**Setting the band gap of HfTiO4 (I-4m2) by strain along [001] under uniaxial stress**

This search determines the strain along [001] under uniaxial stress that brings the band gap of HfTiO4 (I-4m2) to 4.057 eV (tolerance 0.007 eV). Each run is a G0W0@PBE calculation in VASP. Before the property calculations, each structure was relaxed with PBEsol. Runs are available only at 0, +1, +2 and +3 %.

We begin at 0 % and obtain 4.014 eV.

The first result, obtained at the outermost setting, is under the target. All remaining settings therefore lie in one direction, and the next run, with +1 %, gives 4.058 eV.

This meets the target of 4.057 eV within the allowed deviation. No further runs are needed.